Calculations with PBE in GPAW are used to determine the strain along the line at right angles to a shortest lattice vector under uniaxial stress at which the band gap of GaTe (single layer) equals 1.06 eV, within a tolerance of 0.02 eV. The setup permits calculations at 0, +1.5, +3 and +6 %, and no other values can be chosen.

A first calculation is made at 0 %. The result is 1.44 eV.

An initial value above the target, obtained at the limit of the range, left settings on only one side to try. Next was +1.5 %: 1.36 eV.

The last two runs suggest, by a linear estimate, a setting of about +7.1 %. The closest one available is +6 %, and it yields 1.06 eV.

This agrees with the target of 1.06 eV within the tolerance, which concludes the search after three runs.